### Searching among films with (11-20) faces for a chosen surface energy

Among 11 films with (11-20) faces, we look for one whose surface energy is 0.66 J/m², to within 0.06 J/m². Each candidate is calculated separately with PET-OMAD-S, using UPET.

The following table gives the mean nearest-neighbour distance for each candidate, as obtained in earlier calculations.

```
candidate        crystal structure    film  mean nearest-neighbour distance (Å)
Ge3C(11-20)                   P3m1   7.1 Å                               2.0730
CdTe(11-20)               wurtzite   7.0 Å                               2.7623
Al2InAs3(11-20)               P3m1   4.2 Å                               2.4458
Ba2N(11-20)                   R-3m  10.1 Å                               2.5263
CdPt2Sn(11-20)               P-6m2   6.2 Å                               2.6633
TaN(11-20)                 WC type   7.3 Å                               2.1242
NbSiC2(11-20)               P6_3mc   4.8 Å                               1.8755
InN(11-20)                wurtzite   7.2 Å                               2.0976
Cd2SeS(11-20)                 R-3m   4.0 Å                               2.5088
Al2B3As5(11-20)                R3m   5.4 Å                               2.0672
ScTlSe2(11-20)                R-3m   5.8 Å                               2.7309
```

The choice is guided by what earlier results show for films with (11-20) faces. Within this group, a larger mean nearest-neighbour distance mostly comes with a lower surface energy.

We start the search with CdTe(11-20) and obtain 0.24 J/m².

The result is below the target. We therefore choose a candidate with a smaller mean nearest-neighbour distance, namely CdPt2Sn(11-20) at 2.6633 Å, and obtain 1.13 J/m².

A linear estimate gives a mean nearest-neighbour distance of about 2.7156 Å. Among the remaining candidates, ScTlSe2(11-20) comes closest at 2.7309 Å. It gives 0.65 J/m².

ScTlSe2(11-20) meets the target with 0.65 J/m², against 0.66 J/m², after three runs.